The aim here is to find the thickness of a film with (110) faces at which the density of states near the Fermi level of NbMo (CsCl type) equals 0.86 states/eV per atom to within 0.01 states/eV per atom. The calculations use PBEsol as implemented in FLEUR MaX-R8.1. Structural relaxation preceded these calculations and was performed with PBE. Calculations are available only at 6.8, 9.1, 11.4 and 13.7 Å.

Beginning at 13.7 Å, the calculation returns 0.82 states/eV per atom.

A value that is too low at the extreme setting of the range leaves only one direction open. The search continued with 11.4 Å and obtained 0.85 states/eV per atom.

With this result inside the tolerance, the search is complete.